The task is to find, among 8 crystals of space group P-3m1, one with a transverse speed of sound of 2.441 km/s within 0.090 km/s. Candidates are calculated one by one with PET-OMat-S in UPET.

From earlier calculations, the candidates have the following values of volume per atom:

```
candidate	volume per atom (Å³)
BaSrLi2Bi2	31.872
Sn2PbSe2S	27.510
Zr3CN2	12.469
LaCd2Ge2	25.393
NaIrS2	18.425
Fe5CoSe6	16.436
MnCrP2	12.451
Hf4Al2CN	16.278
```

For crystals of space group P-3m1, earlier results link a larger volume per atom to a lower transverse speed of sound in most cases. The choice of the next candidate follows this trend. The calculation for Sn2PbSe2S comes first and yields 1.913 km/s. Too low, so the search moves to a smaller volume per atom. The choice is LaCd2Ge2, with 25.393 Å³, which gives 1.649 km/s. The result for LaCd2Ge2 moved away from the target, against the rule of thumb, so the volume per atom is not all that counts. Since the value lies below the target, NaIrS2 is chosen next for its smaller volume per atom of 18.425 Å³. It yields 2.427 km/s. This crystal meets the target of 2.441 km/s within the tolerance and is the one that was looked for.